The task is to find the strain along [1-100] under uniaxial stress at which Li2NbCo3O8 (R-3m) has a mean nearest-neighbour distance of 1.9177 Å, within 0.0009 Å, using PBE in VASP 6.6.1. Calculations are available only at -3, -2, -1 and 0 %.

At 0 %, the first run gives 1.9307 Å.

-1 % comes next and gives 1.9253 Å. It was chosen because the value so far is too high and stretching a crystal usually moves its atoms apart.

The last two runs, joined by a straight line, point to about -2.4 %. At -2 %, the nearest available setting, the value is 1.9205 Å.

By a straight line through the last two points the target lies at about -2.6 %. The run at -3 %, nearest to it, gives 1.9161 Å.

The neighbouring settings -3 % and -2 % bracket the target of 1.9177 Å, but neither result lies within the tolerance. The closest is -3 %, with 1.9161 Å. A straight line between the two results reaches the target at about -2.6 %.